## The strain along [001] under uniaxial stress that gives ScAuSn (half-Heusler) a chosen density

At what strain along [001] under uniaxial stress does ScAuSn (half-Heusler) have a density of 8.824 g/cm³, within 0.007 g/cm³? r2SCAN runs in the unnamed code are used to find out. Runs are possible only at -1.5, 0, +1.5 and +3 %.

Run one: +3 %, giving 8.778 g/cm³.

The value so far is too low. Since stretching a crystal usually lowers its density, the next setting is +1.5 %. It gives 8.824 g/cm³. That meets the target: +1.5 %, with 8.824 g/cm³, after two runs.